The question for this part of the work was which of 12 crystals that contain bromine reaches a band gap of 4.05 eV, within 0.10 eV. We answered it with HSE06@PBE calculations in GPAW 26.7.0, one candidate after another. Before these calculations, the crystal structures had been relaxed with r2SCAN+D3(BJ).

Below, each candidate appears with its mean atomic mass, which was available from the outset.

```
candidate   structure  mean atomic mass (u)
HgBr2          Cmc2_1                   120
ZnCdBr2Cl2         Cm                    68
Be4I5Br3           P1                    76
BiBr3            C2/m                   112
HBr              I4mm                    40
K2SrH2Br2      P4/mmm                    47
Be2BrCl3           Cm                    34
Cd3Br4Cl2         P-1                    81
BiTeBr           Pnma                   139
GeBr4           P-43m                    78
BiBr3          P6_322                   112
BiSBr            Pnma                   107
```

Within crystals that contain bromine, earlier results show the mean atomic mass and the band gap moving in opposite directions for the most part, with a higher mean atomic mass mostly meaning a smaller band gap, and this informed the order of the search.

Our starting point was BiBr3 (P6_322), for which the calculation gave 2.56 eV. As that fell short of the target, Cd3Br4Cl2 followed, a crystal with a lower mean atomic mass (81 u), and it gave 3.98 eV. This is the crystal that was sought, so the search ended here after two runs.